**Searching single layers that contain sulfur for a given electron affinity**

This search runs through 12 single layers that contain sulfur one by one. It stops at an electron affinity of 5.142 eV, within 0.070 eV. All calculations use HSE03 in VASP. All crystal structures come from an earlier relaxation with PBE+D3(BJ).

Earlier calculations supply the band gap for each candidate. The table below gives them.

| candidate | band gap (eV) |
|---|---|
| Al2SeS | 2.7 |
| Bi2S3 | 1.6 |
| GaS | 3.1 |
| PtS2 | 2.5 |
| TiS2 | 0.4 |
| GaInSeS | 2.1 |
| Sb2S3 | 1.8 |
| GeSnSe2S2 | 0.7 |
| WS2 | 2.3 |
| SnS2 | 2.2 |
| SnSeS | 1.4 |
| Hf2TiSnS8 | 1.3 |

Earlier results cover single layers that contain sulfur. In these, the electron affinity is mostly smaller where the band gap is larger. The search uses this as a guide.

The opening candidate, Sb2S3, yields 4.672 eV. The result falls short of the target. So the search moves to a smaller band gap, picking Hf2TiSnS8 (1.3 eV). The result is 5.532 eV. The result is too high. Next is Bi2S3, with a larger band gap (1.6 eV). It gives 5.185 eV. The result matches 5.142 eV. This crystal is the answer.